### Screening crystals of four elements by formation energy

The task: find one of 13 crystals of four elements whose formation energy is -2.50 eV/atom, within 0.10 eV/atom. We calculate candidates one by one with r2SCAN in VASP 6.6.1.

Earlier work gives us the mean nearest-neighbour distance for all candidates. The table collects them.

\begin{tabular}{lrr}
\hline
candidate & structure & mean nearest-neighbour distance (Å) \\
\hline
Si7Ge2SnC2 & Cm & 2.120 \\
HfMoSiC & R3m & 2.292 \\
TiTa2NbSi4 & Pmm2 & 2.608 \\
BaTi2SnO7 & Imma & 2.023 \\
NiPdPt2Si4 & Pm & 2.374 \\
Ga3In2As4P & R3m & 2.462 \\
ZrTaPb2O6 & P4/mmm & 2.202 \\
GaCu2BiO4 & P-3m1 & 1.926 \\
Li2BiSbS4 & P4/mmm & 2.675 \\
AlInFe2Co4 & P4/nmm & 2.496 \\
ZrHf4GeO12 & I222 & 1.881 \\
Lu2TaNbO8 & P2 & 1.967 \\
AlAsPN & Pmm2 & 2.082 \\
\hline
\end{tabular}

The choice follows a trend from earlier results for crystals of four elements: a larger mean nearest-neighbour distance mostly comes with a higher formation energy.

The first candidate is Li2BiSbS4. Its formation energy comes out as -0.76 eV/atom.

We need a lower value, so we move to a smaller mean nearest-neighbour distance. HfMoSiC has 2.292 Å and gives -0.42 eV/atom.

The result for HfMoSiC moves away from the target. This goes against the rule of thumb. So the mean nearest-neighbour distance is not all that counts. The search goes on. We need a lower value, so we move to a smaller mean nearest-neighbour distance. ZrHf4GeO12 has 1.881 Å and gives -3.21 eV/atom.

A straight line through the last two results puts the target at a mean nearest-neighbour distance of about 1.986 Å. Lu2TaNbO8 comes nearest among those left, with 1.967 Å. It gives -3.51 eV/atom.

Here the guide does not hold. Lu2TaNbO8 moves away from the target, so the mean nearest-neighbour distance is not the whole story. We go on. We need a higher value, so we move to a larger mean nearest-neighbour distance. ZrTaPb2O6 has 2.202 Å and gives -2.48 eV/atom.

So this crystal is the one we want. The search ends.